This section searches for the strain along [0001] under uniaxial stress that gives YGa2 (P6/mmm) a volume per atom of 20.34 Å³, with a tolerance of 0.03 Å³. All runs use PBEsol, as implemented in GPAW 26.7.0. The available settings are limited to -3, -1.5, 0, +1.5 and +3 %.

The first run, at +1.5 %, gives 20.53 Å³. Given that stretching a crystal usually gives it more volume and that the present value is too high, the next run uses 0 %. Its result is 20.34 Å³. The target value 20.34 Å³ is reached within the tolerance, which ends the search.